This search runs through 9 point defects in crystals that contain carbon to find a substitution energy of 1.95 eV, allowing 0.10 eV. Calculations with PET-MAD-S 1.6 in UPET are done for one crystal at a time. Earlier calculations give the change in volume per atom for every candidate. The values are as follows.

```
candidate  crystal structure                                                                 defect  change in volume (%)
SnGeSiC                  R3m                                             Sb-doped, cell of 32 atoms                   2.1
SiC                   P6_3mc                                             Ga-doped, cell of 48 atoms                   0.9
Si5Ge2C3                  Cm                                              P-doped, cell of 30 atoms                   0.1
ZrNb3C4                 R-3m                                             Sc-doped, cell of 32 atoms                  -0.1
HfSiC2                Cmc2_1  Bi-doped, +1.5% biaxial strain in the (10-10) plane, cell of 32 atoms                   2.1
Ta2C               CdI2 type                                              W-doped, cell of 27 atoms                  -0.7
Mo4BP2C                P-3m1                                             As-doped, cell of 32 atoms                   0.7
TiSiC2                P6_3mc                                             Ga-doped, cell of 32 atoms                   0.9
ZrTa5C6                P-3m1                                              N-doped, cell of 48 atoms                  -0.2
```

Previous results for point defects in crystals that contain carbon relate the two properties. Those with a larger change in volume per atom mostly have a higher substitution energy, and this directs the choice.

Bi-doped HfSiC2 is calculated first and gives a substitution energy of 3.08 eV.

The result exceeds the target. The next candidate should have a smaller change in volume per atom, and Ga-doped SiC, at 0.9 %, is chosen. It yields 1.93 eV.

This crystal fulfils the condition. The search ends after two runs.